For SiC (Imm2), we seek the strain along [010] under uniaxial stress giving a transverse speed of sound of 6.63 km/s, with a tolerance of 0.01 km/s, from PBEsol calculations carried out in Quantum ESPRESSO. Calculations are available only at -1.5, -0.75, 0, +0.75 and +1.5 %.

Starting at -1.5 %, we obtain 6.61 km/s.

Because the first run, at the end of the range, produced a value below the target, the search continued on the only side left. The run at 0 % gave 6.66 km/s.

Drawing a straight line through the last two results gives about -0.90 % for the target. At -0.75 %, the nearest setting available, the result is 6.64 km/s.

This value falls within the tolerance, and no further runs are needed.